Suppose we need a crystal with a density of 3.564 g/cm³, within 0.090 g/cm³, from a set of 13 crystals that contain chlorine. Calculations with r2SCAN+D3(BJ)-ATM in the unnamed code are done for one candidate after another. The candidates and their known mean atomic mass are these:

| candidate | mean atomic mass (u) |
|---|---|
| Ti3Br5ClF6 (C2) | 46.2 |
| CaCl2 (Pnnm) | 37.0 |
| SnH9C3Cl (P2_1/m) | 14.2 |
| HC4NCl (P-1) | 14.1 |
| NbCl5 (P2_1/c) | 45.0 |
| CuH12C4N20Cl2 (P4nc) | 12.2 |
| Cd2AgCCl (Imma) | 76.0 |
| LiCl (rock salt) | 21.2 |
| CuSbCl4 (C2/m) | 54.5 |
| Cs4GeSnICl11 (Cm) | 68.9 |
| MgCl2 (R-3m) | 31.7 |
| SrCl2 (Pnnm) | 52.8 |
| As2SeSBrCl (Pm) | 62.7 |

The choice is guided by a trend seen in earlier results for crystals that contain chlorine: a higher mean atomic mass mostly comes with a higher density.

We begin with Cd2AgCCl, which gives 6.895 g/cm³.

The value lies above the target, so the next candidate should have a lower mean atomic mass. We choose LiCl (21.2 u) and obtain 2.155 g/cm³.

A linear estimate from the last two results suggests a mean atomic mass near 37.5 u. The closest remaining candidate is CaCl2, at 37.0 u, which yields 2.233 g/cm³.

That falls short, so a crystal with a higher mean atomic mass is next. For As2SeSBrCl, with a mean atomic mass of 62.7 u, we find 4.280 g/cm³.

From a linear estimate based on the last two candidates, a mean atomic mass of about 53.7 u should meet the target. The nearest remaining crystal is CuSbCl4, with 54.5 u, and its result is 3.644 g/cm³.

This is the crystal we wanted, and the search ended after five runs.